# Biaxial strain in the (110) plane and the band gap of AlN (rock salt)

For AlN (rock salt), the biaxial strain in the (110) plane is varied until the band gap reaches 5.57 eV, within 0.06 eV. Each value comes from r2SCAN in VASP. Runs are only possible at the settings -4.5, -3, -1.5 and 0 %.

The search begins at −4.5 %, with a result of 4.32 eV.

Since the first run already sat at the end of the range and fell short of the target, only settings on one side are left. Next is −3 %: 4.84 eV.

A straight line through the two latest runs hits the target near −0.9 %, so the next run is at −1.5 %. It gives 5.31 eV.

The last two runs, joined by a straight line, point to about −0.7 %. The closest setting we can use is 0 %, giving 5.56 eV.

This meets the target of 5.57 eV within tolerance, and the search ends after four runs in total.